This search varies the pressure for Pt2Si (P6_3/mmc). The target is a density of 16.516 g/cm³, give or take 0.060 g/cm³. The calculations use r2SCAN+rVV10 in VASP 6.6.1. The runs are limited to 0, 4, 8, 12 and 16 GPa.

The first run, at 0 GPa, gives 15.581 g/cm³. So far the result is too low. Since pressure raises the density, the next run uses 4 GPa. The result is 15.920 g/cm³. A linear estimate from the last two runs points to about 11.0 GPa. We run at 12 GPa, the closest setting available. The result is 16.530 g/cm³. This is close enough to the target of 16.516 g/cm³. The search is complete.